This section determines the biaxial strain in the (110) plane at which the mean nearest-neighbour distance of AlBN2 (P-4m2) reaches 1.709 Å, within 0.001 Å. The question is answered by calculations with MACE-MPA-0 in MACE 0.3.16. Calculations can be performed only at the following settings: -1, 0, +1 and +2 %.

The search begins at 0 %, where the result is 1.700 Å. It is known that stretching a crystal usually moves its atoms apart. As the value at this stage is too low, the search proceeds to +1 %, which gives 1.705 Å. The last two runs, joined by a straight line, indicate the target at roughly +1.8 %. The closest setting that can be used is +2 %, where the result is 1.709 Å. The target is thereby reached within the tolerance, and the search closes after three runs.